The task was to find the biaxial strain in the (010) plane that brought the volume per atom of YSc2Ga3N6 (C2) to 11.18 Å³, within 0.01 Å³. Each run was a PBEsol calculation done in VASP. We could only run calculations at 0, +0.5, +1 and +1.5 %, so we limited the search to these settings.

The first run, at 0 %, gave 10.94 Å³. We were too low at this stage. Since stretching a crystal usually gives it more volume, we moved to +1 %, on the side that should correct this. That run gave 11.10 Å³.

A straight line through the last two runs reached the target at about +1.50 %. The nearest setting available was +1.5 %, which gave 11.18 Å³. The run at +1.5 % gave 11.18 Å³, which met the target. In total we made three runs.